The band gap of Cs2Tl2I3Cl3 (R3m) is to reach 0.61 eV, within 0.01 eV, by choice of the biaxial strain in the (0001) plane. Runs use PBEsol in GPAW. No settings other than -1, -0.5, 0, +0.5 and +1 % are available for runs.

Starting at 0 % gives 0.53 eV. The result lies below the target, and a single run gives no direction. The run at +1 % gives 0.61 eV. That is close enough to the target, so the search stops here.